For NiPd2PtSi2 (P-4m2), we search for the biaxial strain in the (100) plane that brings the volume per atom to 15.00 Å³, within 0.02 Å³. Each run uses PET-OMat-S in UPET 0.3.1. The available runs use -1.5, -0.75, 0, +0.75 and +1.5 %, and nothing lies in between.

We start at 0 % and obtain 14.96 Å³. So far the value is too low. We know that stretching a crystal usually gives it more volume. This points to +1.5 % as the next setting, and it yields 15.13 Å³.

Since the results at 0 % and +1.5 % bracket the target, we try +0.75 %, which lies between them, and obtain 15.05 Å³. The search ends without a setting that fits. The results for the neighbours 0 % and +0.75 % enclose the target of 15.00 Å³, but each misses it by more than the tolerance. The best available choice is 0 %, which gives 14.96 Å³, while a straight line between the two points reaches 15.00 Å³ at about +0.33 %.